**In-plane stress of La (P6_3/mmc) as a function of biaxial strain in the (0001) plane**

We determine, with WC calculations in SIESTA, the biaxial strain in the (0001) plane that brings the in-plane stress of La (P6_3/mmc) to 0.83 GPa within 0.20 GPa. The available settings are limited to -2, -1, +1 and +2 %.

A first calculation at +2 % gives 1.41 GPa. So far the value is too high. The next setting, -1 %, is chosen on the side indicated by the fact that more stretching needs more tensile stress, and it gives -0.88 GPa. Drawing a straight line through the last two results gives about +1.2 % for the target. We use +1 %, the nearest available setting, and obtain 0.77 GPa. The result lies within the tolerance, so the search stops here.

The following table collects every run described above, ordered as they were carried out.

```
strain (%)  in-plane stress (GPa)
2                            1.41
-1                          -0.88
1                            0.77
```